Which of 13 crystals that contain rhodium has a shear modulus of 103 GPa (tolerance 3 GPa)? Candidates are evaluated sequentially with LDA in VASP 6.6.1.

For each candidate, the volume per atom is available from earlier calculations and is given in the table below.

```
candidate              volume per atom (Å³)
RhSn2 (fluorite)                       20.6
Fe3RhN (Pm-3m)                         10.1
AlCuRh (half-Heusler)                  14.4
RhIr3O8 (Cmmm)                         10.3
NaRhO2 (R-3m)                          10.3
RhRu3N (Pm-3m)                         12.1
RhSi (P2_13)                           12.6
YRh (CsCl type)                        18.9
AlCuRh2 (P4/mmm)                       12.5
CoRh (Pmmn)                            11.8
RhW (WC type)                          14.3
Al3RhN (Pm-3m)                         11.8
HfRhP (half-Heusler)                   16.8
```

Candidates are ordered using a trend found earlier for crystals that contain rhodium, in which a larger volume per atom mostly goes with a lower shear modulus. Initial candidate: AlCuRh2, with 92 GPa. The last value lies below the target. Moving to a smaller volume per atom, Al3RhN (11.8 Å³) is calculated, and 57 GPa is obtained. Al3RhN departs from the assumed trend, so factors other than volume per atom also contribute. The search continues. Because the result is too low, we move to a smaller volume per atom and choose Fe3RhN (10.1 Å³). Its result is 111 GPa. Since the result is too high, the next candidate has a larger volume per atom. RhIr3O8, with 10.3 Å³, gives 104 GPa. The target of 103 GPa is met by RhIr3O8, with 104 GPa, after four runs in total.